Calculations with HSE06 in the unnamed plane-wave code were performed for one candidate at a time, to identify which of 14 films with (11-20) faces has an ionisation energy of 7.054 eV within 0.200 eV. The mean nearest-neighbour distance of each candidate, taken from earlier calculations, is listed below.

\begin{tabular}{lrrr}
\hline
candidate & crystal structure & film & mean nearest-neighbour distance (Å) \\
\hline
Ca2SF2(11-20) & P-3m1 & 9.7 Å & 2.39 \\
SrMg2As2(11-20) & P-3m1 & 8.8 Å & 2.72 \\
ZnInAsSe(11-20) & R3m & 8.3 Å & 2.49 \\
Zn4CdTeSe4(11-20) & R3m & 4.1 Å & 2.43 \\
Mg2CdHgTe4(11-20) & P3m1 & 4.6 Å & 2.74 \\
MgCN2(11-20) & P6\_3/mmc & 4.9 Å & 1.43 \\
BaNiF6(11-20) & R-3m & 11.0 Å & 1.89 \\
Zn2Cd2SeS3(11-20) & R3m & 10.0 Å & 2.40 \\
ZnSe(11-20) & R3m & 10.0 Å & 2.42 \\
GaCdSbSe(11-20) & R3m & 19.4 Å & 2.55 \\
MgZn2P2(11-20) & P-3m1 & 7.8 Å & 2.44 \\
BaMg2As2(11-20) & P-3m1 & 11.2 Å & 2.77 \\
La2MgMnO6(11-20) & R-3 & 11.0 Å & 1.98 \\
ZrGe2O6(11-20) & P-31m & 9.8 Å & 1.86 \\
\hline
\end{tabular}

The choice of candidates relied on earlier results for films with (11-20) faces, in which the ionisation energy is mostly lower where the mean nearest-neighbour distance is larger. For ZnSe(11-20), the first candidate, the calculated ionisation energy is 6.362 eV. Too low. Moving to a smaller mean nearest-neighbour distance, the next candidate is Ca2SF2(11-20) (2.39 Å), which yields 5.220 eV. Against the rule of thumb, Ca2SF2(11-20) lies further from the target. Other factors than the mean nearest-neighbour distance evidently matter. The search continues. Since the value falls short of the target, La2MgMnO6(11-20) was taken next because of its smaller mean nearest-neighbour distance of 1.98 Å. The result is 6.981 eV. This crystal meets the criterion, and the search stops here.